One at a time, 11 crystals that contain lanthanum are calculated with MACE-MPA-0 in MACE until one has a maximum zone-centre phonon frequency without LO shift of 568 cm⁻¹, within 20 cm⁻¹.

From earlier calculations, the candidates have the following values of volume per atom.

| candidate | volume per atom (Å³) |
|---|---|
| La2MgSiO6 (R-3) | 11.31 |
| LaRuBi2O6 (R3) | 15.36 |
| LaSn2 (Cmce) | 29.73 |
| LaSc2S4Br (P4/mmm) | 30.11 |
| Na2LaLuS4 (C2/m) | 24.00 |
| La2MoSbSe2 (P-4m2) | 26.68 |
| LaTiRu2O6 (R3) | 12.08 |
| LaZrN2 (R-3m) | 14.71 |
| La4MgP4O (P-43m) | 24.78 |
| RbSrLaTeO6 (F-43m) | 16.01 |
| La5ScO9 (R3) | 16.17 |

Earlier results suggest a rule for crystals that contain lanthanum. Those with a larger volume per atom mostly show a lower maximum zone-centre phonon frequency without LO shift, and the next candidate is picked accordingly.

First candidate: La2MoSbSe2. It gives 151 cm⁻¹. Too low. The next candidate should have a smaller volume per atom, so LaTiRu2O6 (12.08 Å³) is tried. It gives 556 cm⁻¹. LaTiRu2O6 gives 556 cm⁻¹, close enough to 568 cm⁻¹, after two runs in all.